Setting the volume per atom of MgGeN2 (R-3m) by varying the strain along [0001] under uniaxial stress

We determine the strain along [0001] under uniaxial stress at which MgGeN2 (R-3m) has a volume per atom of 9.61 Å³. The tolerance is 0.01 Å³. Calculations use PBE as implemented in Quantum ESPRESSO. Calculations are available only at -1.6, -0.8, 0, +0.8 and +1.6 %.

We begin with −0.8 %, which gives 9.67 Å³.

The current result is too high. It is known that stretching a crystal usually gives it more volume. This points to −1.6 %, which yields 9.61 Å³. This is within the tolerance, so no further run is needed.